The search ran over 12 crystals of space group P6_3mc, looking for a maximum zone-centre phonon frequency without LO shift of 666.2 cm⁻¹ within 20.0 cm⁻¹. Candidates were calculated one after another with PET-OMat-S in UPET 0.3.1.

From earlier calculations we already had the bulk modulus of each candidate, listed below.

| candidate | bulk modulus (GPa) |
|---|---|
| TaNbCN | 289.6 |
| VAlC2 | 156.6 |
| SnC | 119.6 |
| AlGaInP3 | 70.2 |
| VSbC2 | 107.9 |
| VInC2 | 132.1 |
| TaGaC2 | 151.9 |
| VGaC2 | 154.5 |
| CaCuBi | 46.5 |
| NbAlC2 | 152.1 |
| In5C3N | 93.7 |
| NbNiGe | 166.8 |

The choice was guided by earlier results for crystals of space group P6_3mc, where those with a higher bulk modulus mostly also had a higher maximum zone-centre phonon frequency without LO shift.

The search began with AlGaInP3, at 436.2 cm⁻¹.

The value was too low. Next came VInC2, a crystal with a higher bulk modulus (132.1 GPa), and it gave 872.2 cm⁻¹.

From the last two results, a straight line gave about 102.9 GPa as the bulk modulus to aim for. Among the remaining crystals VSbC2 was closest, at 107.9 GPa, and it gave 617.4 cm⁻¹.

Going by a straight line through the two latest results, we wanted a bulk modulus near 112.5 GPa. That pointed to SnC, with 119.6 GPa, which gave 639.0 cm⁻¹.

Here is how this one ended. We were aiming for 666.2 cm⁻¹, and by then the results and the search rule had narrowed the bulk modulus to the range from 119.6 GPa to 132.1 GPa. None of the candidates still untried fell inside it, so the search stopped. The closest value came from SnC, with 639.0 cm⁻¹.